Here is the question. Which of these 11 crystals of two elements has a minimum direct gap of 6.17 eV, within 0.30 eV? We calculate the minimum direct gap one candidate at a time, with rSCAN in VASP. The structures were relaxed beforehand. That was done with PBEsol.

One thing is known in advance: the mean atomic mass. This table gives it for each candidate.

```
candidate    structure  mean atomic mass (u)
CaCl2             Pnnm                 36.99
AlSb       zinc blende                 74.37
BN         zinc blende                 12.41
SiGe               R3m                 50.36
TiO2          P4_2/nmc                 26.62
SiGe15            P3m1                 69.85
Si3Ge             Fmm2                 39.22
Si5Sn            I-4m2                 43.19
YF3              P-3m1                 36.48
BaSi2           P4_132                 64.50
Si3Ge            P-4m2                 39.22
```

We can lean on earlier results for crystals of two elements. In those, the minimum direct gap is mostly smaller where the mean atomic mass is higher. So we pick candidates with that in mind.

We start with YF3. The result is 8.47 eV.

That is too high. So we want a crystal whose mean atomic mass is higher. We take SiGe, with a mean atomic mass of 50.36 u. It gives 1.08 eV.

Below target. We go to Si3Ge (Fmm2), with its lower mean atomic mass of 39.22 u, and get 0.55 eV.

That is a step back. Si3Ge (Fmm2) moved away from the target, against the trend. So the mean atomic mass alone does not decide it. We fell short. So we pick CaCl2, which has a lower mean atomic mass of 36.99 u. The result is 6.05 eV.

This meets 6.17 eV within the tolerance. So the search has found its crystal.